Using UPET with PET-OMat-S, a series of runs is made to locate the share of P replaced by Sb at which the formation energy of TaNbAs2P2 (Cm) matches −0.31 eV/atom to within 0.01 eV/atom. The set of permitted settings is limited to 0, 25, 50, 75 and 100 %, and any run must use one of these.

The search begins at 25 %, where the value is −0.46 eV/atom.

The value is too low. With only one point there is no indication of direction, so a second run follows at 75 %, giving −0.31 eV/atom. This falls within tolerance, so the search is complete after two runs.